The aim is to find the biaxial strain in the (0001) plane at which Ta3Nb2C5 (R-3m) attains a volume per atom of 10.914 Å³, to within 0.010 Å³. Calculations with PBEsol in VASP provide the answer. We restrict the runs to -1, -0.5, 0, +0.5 and +1 %, and no intermediate settings are computed.

A first run at 0 % returns 10.981 Å³. The value so far is too high. Since stretching a crystal usually gives it more volume, the search moves to -0.5 %, which gives 10.912 Å³. With this result inside the tolerance, the search concludes.